At what strain along the line at right angles to a shortest lattice vector under uniaxial stress does GeBiSbS4 (single layer) have a film height of 10.082 Å, within 0.008 Å? rev-vdW-DF2 runs in VASP 6.6.1 are used to find out. The available settings are 0, +1, +2 and +4 %, and nothing in between can be run.

At 0 %, the first result is 10.123 Å. Already at an end of the range, the first run gave a value that is too high. That leaves settings on one side only. Next is +1 %, which gives 10.081 Å. Close enough to 10.082 Å. The search stops after two runs.